Screening crystals of two elements for a wanted entropy at 298 K

Out of 10 crystals of two elements, which one has an entropy at 298 K of 24 J/(K·mol of atoms), to within 1 J/(K·mol of atoms)? I calculated the candidates one by one with PET-OMAD-S in UPET.

As a guide, the mean atomic mass of all candidates is listed here.

```
candidate  structure  mean atomic mass (u)
NaI        rock salt                    75
K3As        P6_3/mmc                    48
AlAg          P4/mmm                    67
VH2         fluorite                    18
ScCd       CsCl type                    79
InAu2         I4/mmm                   170
TaN          WC type                    97
Li3N        P6_3/mmc                     9
CaF2            Pnma                    26
ScP        rock salt                    38
```

For crystals of two elements, earlier results show that those with a higher mean atomic mass mostly have a higher entropy at 298 K. That helps decide which candidate to try next. The first candidate is AlAg, with an entropy at 298 K of 37 J/(K·mol of atoms). Since the result is too high, I moved to a crystal with a lower mean atomic mass, namely CaF2 (26 u), which gives 24 J/(K·mol of atoms). With this result the crystal counts as a match for 24 J/(K·mol of atoms), and no further candidates need to be checked.